Finding the biaxial strain in its plane that gives CrClO (single layer) a chosen electron affinity

For CrClO (single layer), we look for the biaxial strain in its plane at which the electron affinity equals 4.457 eV within 0.010 eV. Each run uses HSE06 in VASP. All structures enter these calculations after a prior relaxation with PBEsol. Our calculations admit no settings other than 0, +0.8, +1.6 and +2.4 %.

The search opens with a run at 0 %. It yields 4.230 eV. An extreme setting starts the search, and its result falls short of the target. This leaves candidates on one side only. Among them, +1.6 % comes next and gives 4.377 eV. A straight line through the last two runs reaches the target at about +2.47 %. The nearest available setting is +2.4 %, and it gives 4.451 eV. The value falls within the tolerance, which concludes the search.

All runs from the preceding discussion appear in the table below in the order of their execution.

```json
[
  {"strain (%)": 0, "electron affinity (eV)": 4.230},
  {"strain (%)": 1.6, "electron affinity (eV)": 4.377},
  {"strain (%)": 2.4, "electron affinity (eV)": 4.451}
]
```